**Tuning the band gap of SnO (single layer) by strain along a shortest lattice vector under uniaxial stress**

To find the strain along a shortest lattice vector under uniaxial stress at which the band gap of SnO (single layer) comes to 2.953 eV within 0.004 eV, we ran PBE calculations in SIESTA. Runs were only possible at 0, +1.2, +2.4 and +4.8 %.

A first run was made at 0 % and gave 2.961 eV.

After the first run at the end of the range gave too high a value, the only settings left were on one side of it. We ran +1.2 % next. The result was 2.952 eV.

It lay within the tolerance, and the search stopped there.

An interpolation between the runs gave about +1.07 % as the setting for exactly 2.953 eV.